This section follows a search among 10 crystals of four elements for a volume per atom of 17.262 Å³, within 0.400 Å³, in which the candidates are calculated one at a time with HISS in the unnamed plane-wave code. Each candidate's mean atomic mass is known beforehand, as the following table shows.

| candidate | mean atomic mass (u) |
|---|---|
| GaNi4Sn2Sb (I4/mmm) | 83 |
| Zr2HfAlN (Cmcm) | 80 |
| Y2Sc2InN5 (C2/m) | 45 |
| Nb2VCN2 (I4/mmm) | 46 |
| CoCuAuSn (Pmmm) | 110 |
| Ga2Cu2Se3S (C2) | 67 |
| Al2Ga4P3N3 (P3m1) | 39 |
| HfTiSi3Ge (C2) | 64 |
| Li3AlGa2O6 (P-31m) | 24 |
| In2Au2SnSb (P-4m2) | 144 |

Earlier results for crystals of four elements show that those with a higher mean atomic mass mostly have a larger volume per atom as well, and this guides the choice among the candidates.

We begin with Y2Sc2InN5, for which the calculation gives 12.759 Å³.

This is too low, so a crystal with a higher mean atomic mass comes next: Zr2HfAlN, whose mean atomic mass is 80 u. It gives 17.046 Å³.

This is the crystal that was sought, and the search ends here.